The question is at which biaxial strain in the (0001) plane the density of C (P6_3/mmc) reaches 2.35 g/cm³, within 0.01 g/cm³. We answer it with r2SCAN+rVV10 calculations in VASP. In this protocol, the allowed settings are fixed to -1.2, 0, +1.2 and +2.4 %. Intermediate settings cannot be run.

At 0 %, the first calculation gives 2.29 g/cm³. Known from physics: stretching a crystal usually lowers its density. With the current value too low, the search moves to −1.2 % and obtains 2.35 g/cm³. That is close enough to the target, and no further run is needed.